The goal is a band gap of 9.154 eV for SrF2 (fluorite), within 0.010 eV. The setting varied is the biaxial strain in the (110) plane. Calculations use HSE06@PBE in GPAW 26.7.0. Before these calculations, the structures had been relaxed with PBEsol. Calculations are restricted to the settings -1.2, 0, +1.2 and +2.4 %.

The search starts at 0 %. The result is 9.098 eV.

The result lies below the target. The direction of change is not yet known. The next run, at -1.2 %, gives 9.151 eV. The result is close enough to the target. The search finishes after two runs.